## Finding the biaxial strain in the (0001) plane at which SiGe (P-6m2) reaches a target minimum direct gap

For SiGe (P-6m2), which biaxial strain in the (0001) plane brings the minimum direct gap to 1.404 eV, within 0.030 eV? We calculate it with G0W0@PBE, using VASP 6.6.1. The crystal structures were relaxed beforehand with r2SCAN, a different method from the one used here. The available runs are at -1.6, -0.8, 0, +0.8 and +1.6 % only.

The first run, at −0.8 %, gives 1.258 eV.

That is too low. One run does not tell us which way to go, so we try −1.6 % next and get 1.411 eV.

That is within the tolerance, so the search stops here.

For exactly 1.404 eV, interpolation gives a setting of about −1.563 %.